MnCoNiPd (Pmmm): finding the biaxial strain in the (001) plane that gives the wanted strain normal to the plane

I want to know at which biaxial strain in the (001) plane the strain normal to the plane of MnCoNiPd (Pmmm) reaches -0.932 %, within 0.100 %. I answer this with PBEsol calculations in VASP. The available runs cover -1, -0.5, +0.5 and +1 % and nothing in between.

My first calculation is at +0.5 %. It gives -0.481 %.

With the value too high, I used what is known from physics: a crystal that is stretched in a plane usually gets thinner across it. That pointed me to +1 %, and the run gave -0.972 %.

That is within the tolerance, so I ended the search here after two runs.

Between the runs, the interpolated setting for exactly -0.932 % is about +0.959 %.